Among 15 crystals that contain nickel, which one reaches a bulk modulus of 97.3 GPa within 6.0 GPa? The bulk modulus is calculated for a single candidate at a time, using PET-OMat-S in UPET. Earlier calculations provide the volume per atom of every candidate. We collect them in the following table.

| candidate | structure | volume per atom (Å³) |
|---|---|---|
| MgZnFeNi | Pmm2 | 13.6 |
| Fe3Ni3C2 | C2 | 9.9 |
| In3Ni6CuAu2 | Pmm2 | 16.4 |
| LiNiSeS | P3m1 | 15.6 |
| LiLa2NiSb4 | P-4m2 | 25.0 |
| NiAu5Sn6 | R-3 | 22.7 |
| MnFeCo3Ni3 | P-4m2 | 11.1 |
| Sc2Ni2SnSe | R3m | 18.2 |
| Ni2CuSn | Ama2 | 13.3 |
| Ni3P2Cl2 | C2/m | 15.1 |
| MnCo8Ni | P3m1 | 10.8 |
| CoNiSi2Ge2 | R3m | 14.1 |
| Fe2NiC | Cc | 9.9 |
| Ni7W | Fm-3m | 11.4 |
| MnFeNi3Pt3 | P-4m2 | 13.2 |

To choose the next candidate, we rely on a trend seen in earlier results for crystals that contain nickel: a larger volume per atom mostly comes with a lower bulk modulus.

MnCo8Ni goes first, with a bulk modulus of 132.0 GPa. The value is too high. MgZnFeNi has a larger volume per atom, namely 13.6 Å³, so it comes next, giving 93.7 GPa. This is the crystal we were looking for, and the search ends here.